## Locating the thickness of a film with (111) faces at which Mg2C (antifluorite) reaches a target electron affinity

At which thickness of a film with (111) faces does the electron affinity of Mg2C (antifluorite) reach 2.62 eV, within 0.01 eV? This is answered with BEEF-vdW calculations in VASP 6.6.1. The available settings are limited to 9.4, 12.5, 15.7 and 18.8 Å.

The first run, at 15.7 Å, gives 2.56 eV. This is below the target. To find which way to go, a second run follows at 18.8 Å. It gives 2.51 eV. Moving the other way, to 12.5 Å, gives 2.62 eV. The target is 2.62 eV, and this result is within tolerance. The search ends after three runs.